Finding a crystal with a given maximum zone-centre phonon frequency without LO shift among crystals of space group R3m

Which of 13 crystals of space group R3m has a maximum zone-centre phonon frequency without LO shift of 183.1 cm⁻¹, within 20.0 cm⁻¹? I calculate the maximum zone-centre phonon frequency without LO shift with PET-OMAD-S in UPET, one candidate at a time.

Earlier calculations provide the bulk modulus for all candidates, as follows.

```
candidate    bulk modulus (GPa)
TiTaVC2                     207
Si7Ge                        85
Si4SnC5                     191
NbVC2                       204
Al5B2P7                      95
Si3Ge11                      69
Mg5SeS4                      54
Y2Al2GaN5                   142
PtPbTeSe                     62
AlInAs2                      60
MgZn2CdS4                    65
Ge4SnTe2Se3                  41
Al3InSb4                     49
```

In earlier results for crystals of space group R3m, the maximum zone-centre phonon frequency without LO shift was mostly higher when the bulk modulus was higher. This guides the search.

I start with Al5B2P7, which gives 702.9 cm⁻¹. Too high, so I move to a lower bulk modulus and pick Ge4SnTe2Se3 (41 GPa). The result is 188.8 cm⁻¹. The result lies within the tolerance, so this crystal is the one sought.